Among 9 crystals that contain zirconium, the one with a band gap of 1.05 eV, within 0.07 eV, is sought. The band gap is calculated for one candidate at a time, with PBEsol in SIESTA 5.4.2. The crystal structures were relaxed beforehand with r2SCAN. This is a different method. The table below gives the known mean atomic mass of every candidate.

| candidate | structure | mean atomic mass (u) |
|---|---|---|
| Zr4AgAu | P4/mmm | 111.62 |
| Zr3Ge3N8 | R3 | 43.12 |
| Zr2WMo3N6 | P3m1 | 61.52 |
| ZrTa2MoC2 | P3m1 | 95.52 |
| BaZrGa2O6 | P4/mmm | 46.40 |
| Zr4TiO10 | Immm | 38.18 |
| Ba4ZrHf3S12 | P-1 | 78.04 |
| Zr2SiSnO8 | Pmmm | 38.10 |
| ZrPtSi | Pnma | 104.80 |

It has been found for crystals that contain zirconium that, where the mean atomic mass is higher, the band gap is mostly smaller. This guides the search.

The first choice is Zr2SiSnO8, with a result of 1.40 eV.

This is too high. So a crystal with a higher mean atomic mass is taken next: BaZrGa2O6, with 46.40 u. It gives 1.54 eV.

The rule of thumb fails for BaZrGa2O6. Its result lies further from the target. The mean atomic mass alone is not enough. The search proceeds. Since the value is too high, the next candidate should have a higher mean atomic mass. I take Ba4ZrHf3S12 (78.04 u), which yields 1.01 eV.

This is the crystal that was looked for, and the search ends.